Goal: the biaxial strain in the (0001) plane at which the minimum direct gap of SrZrHfSnO6 (R3m) reaches 3.422 eV, within 0.005 eV. Calculations use PBE in SIESTA. Calculations can be done for -1.5, -1, -0.5 and 0 % and for no other settings.

At 0 %, the first calculation gives 3.386 eV. An extreme setting was used for the first run. The value it gave was too low. The search can only move one way from there. -1 % came next. It gave 3.455 eV. By a straight line through the last two results, the target lies near -0.52 %. -0.5 % is the closest setting available. It yields 3.421 eV. The value is within the tolerance. The target was 3.422 eV. Runs made: three runs.

The runs described so far are collected in the table below, first to last.

| strain (%) | minimum direct gap (eV) |
|---|---|
| 0 | 3.386 |
| -1 | 3.455 |
| -0.5 | 3.421 |